The question is which of 8 crystals that contain gold reaches a bulk modulus of 120 GPa within 3 GPa. Each candidate gets its own SevenNet-0 calculation in SevenNet.

The volume per atom of each candidate is known from earlier calculations:

| candidate | volume per atom (Å³) |
|---|---|
| InAgAu2 (I-4m2) | 19.00 |
| Cu5Au5Sn2 (P2) | 16.42 |
| In2CuAu (Cmmm) | 21.51 |
| Hf3Au4 (R-3) | 19.43 |
| Gd2AuSb4 (P-4m2) | 27.16 |
| ScAu7Pt (Imm2) | 17.91 |
| AlGaAuSb3 (Imm2) | 30.47 |
| AuPdSn8 (C222) | 25.63 |

The choice is guided by earlier results for crystals that contain gold, where a larger volume per atom has mostly come with a lower bulk modulus.

I start with In2CuAu, which gives 72 GPa. To bring the value up I go to a smaller volume per atom: Cu5Au5Sn2 at 16.42 Å³ gives 118 GPa. This crystal meets the target within the tolerance, and I stopped after two runs.